## Thickness of a film with (001) faces needed for a given electron affinity in RbCl (rock salt)

At which thickness of a film with (001) faces does the electron affinity of RbCl (rock salt) reach 0.53 eV, within 0.01 eV? Calculations with vdW-DF-cx in SIESTA 5.4.2 answer this. Before these calculations, the structures had been relaxed with PBEsol. We can run at 6.5, 9.8, 13.1 and 16.3 Å. No other settings are possible.

First run: at 6.5 Å, the value is 0.35 eV. The first run at an extreme setting gave a value that was too low. This leaves settings on one side only. We therefore try 9.8 Å. The result is 0.48 eV.

The last step went the right way but not far enough. The next run goes further, to 13.1 Å. It gives 0.53 eV. This falls within the tolerance of the target value, 0.53 eV. The search ends after three runs.